Calculations with PBEsol in VASP are used to find out at which strain along [111] under uniaxial stress the volume per atom of Si3N4 (I-43d) equals 9.66 Å³, within 0.01 Å³. Only the following settings are available for runs: -1.5, -0.75, 0, +0.75 and +1.5 %.

Starting at 0 %, we find 9.61 Å³. Here stretching a crystal usually gives it more volume. With the value so far too low, that places the next run at +1.5 %, and the result there is 9.70 Å³. A straight line through the last two runs reaches the target at about +0.83 %. The nearest available setting is +0.75 %, which gives 9.66 Å³. The value falls within the tolerance, so no further runs are needed. In all, the search took three runs.